Runs with GFN1-xTB in tblite 0.8.0 are used to pin down the biaxial strain in the (0001) plane at which the volume per atom of C (R-3m) equals 8.55 Å³, to within 0.02 Å³. Runs can only be done at -3, -2, -1 and 0 %. Nothing in between is available.

First run at 0 %: 8.70 Å³. Current result too high. Physically, stretching a crystal usually gives it more volume. That points towards -2 %, which returns 8.38 Å³. The last two runs, joined by a straight line, point to roughly -0.9 %. Running at -1 %, the nearest available, gives 8.54 Å³. This meets the target of 8.55 Å³ to within the tolerance, and the search ends.